# Finding the biaxial strain in the (001) plane that gives Rh (fcc) a target Fermi velocity

Goal: a Fermi velocity of 6.07 ×10⁵ m/s for Rh (fcc), within 0.02 ×10⁵ m/s, by varying the biaxial strain in the (001) plane. All runs use PW91 in SIESTA. Before these calculations, each structure was relaxed with PBEsol. The available settings are -1.6, -0.8, 0, +0.8 and +1.6 %. Runs at other settings are not possible.

At 0 %, the first calculation gives 6.18 ×10⁵ m/s.

The value is too high. With only one run the direction is unknown, so the next run probes -0.8 % and gives 6.23 ×10⁵ m/s.

A straight line through the last two runs reaches the target at about +1.76 %. The nearest available setting, +1.6 %, gives 5.95 ×10⁵ m/s.

From a straight line through the last two results, the target lies near +0.57 %. At +0.8 %, the closest available setting, the result is 6.07 ×10⁵ m/s.

With this result inside the tolerance, the search for 6.07 ×10⁵ m/s is complete.

For reference, the runs described above are listed below in the order they were carried out.

| strain (%) | mean Fermi velocity (×10⁵ m/s) |
|---|---|
| 0 | 6.18 |
| -0.8 | 6.23 |
| 1.6 | 5.95 |
| 0.8 | 6.07 |